### Search for the pressure that gives GaAs (zinc blende) a target volume per atom

The question is at which pressure the volume per atom of GaAs (zinc blende) reaches 22.59 Å³, within 0.06 Å³. Calculations with r2SCAN in VASP answer it. Calculations can be performed at 0, 1, 2 and 3 GPa and at no other setting.

At 0 GPa, the first run gives 22.75 Å³. The last result was too high. It follows from physics that pressure lowers the volume per atom. The search accordingly proceeds to 2 GPa. The run gives 22.18 Å³. A linear estimate from the last two runs gives about 0.6 GPa. The closest setting available is 1 GPa. The run there gives 22.45 Å³. The search ends without a match. The target, 22.59 Å³, falls between the results for 0 GPa and 1 GPa. These two settings are adjacent. Neither lies within the tolerance. The best result is 22.45 Å³, obtained with 1 GPa. Interpolating linearly gives about 0.5 GPa.